Which pressure gives LiFeF4 (I4_1/amd) a lattice parameter c of 6.7271 Å, within 0.0100 Å? Calculations with SevenNet-0 in SevenNet 0.13.0 will tell us. Our options for the calculation are 0, 2.5, 5 and 7.5 GPa. Any answer has to be one of these.

First we try 7.5 GPa, which gives 6.5645 Å. We are too low at this point. The physics helps here: pressure usually shortens the lattice parameters. So we move to 5 GPa, and that gives 6.6384 Å. Put a straight line through the last two results and it crosses the target around 2.0 GPa. The closest setting on offer is 2.5 GPa, which gives 6.7219 Å. So we are within the tolerance of the target and can stop here.

Putting it all together, this table has each run in sequence, first to last.

<table>
<tr><th>pressure (GPa)</th><th>c (Å)</th></tr>
<tr><td>7.5</td><td>6.5645</td></tr>
<tr><td>5</td><td>6.6384</td></tr>
<tr><td>2.5</td><td>6.7219</td></tr>
</table>